This workflow looks for the pressure that brings the volume per atom of GaAs (zinc blende) to 21.015 Å³, with a tolerance of 0.070 Å³. The calculations use r2SCAN+rVV10 in VASP 6.6.1. Runs are available only at the following settings: 0, 2, 4 and 6 GPa.

The search starts at 0 GPa, where the result is 22.534 Å³. A result that is too high can be corrected with a known relation, namely that pressure lowers the volume per atom. Following it, the search continues at 4 GPa, which gives 21.494 Å³. A straight line through the last two runs reaches the target at about 5.8 GPa. The nearest available setting is 6 GPa, which gives 21.061 Å³. This value matches 21.015 Å³ within the tolerance, which ends the search.